**Which strain along [1-100] under uniaxial stress gives SiGe (wurtzite) the wanted transverse strain**

For SiGe (wurtzite), we look for the strain along [1-100] under uniaxial stress at which the transverse strain equals 0.26 % to within 0.05 %. Each run uses GFN1-xTB in tblite. Calculations can be done at -2, -1, +1 and +2 % only, which sets the resolution of the answer.

A first run at -2 % yields 0.54 %. The current result is too high, and a crystal that is stretched in one direction usually shrinks across it. The search accordingly continues with +1 % and obtains -0.25 %.

From the last two runs, a linear estimate gives -0.9 %. At -1 %, the closest available setting, the result is 0.27 %. That meets the target of 0.26 % within the tolerance. The search ends after three runs.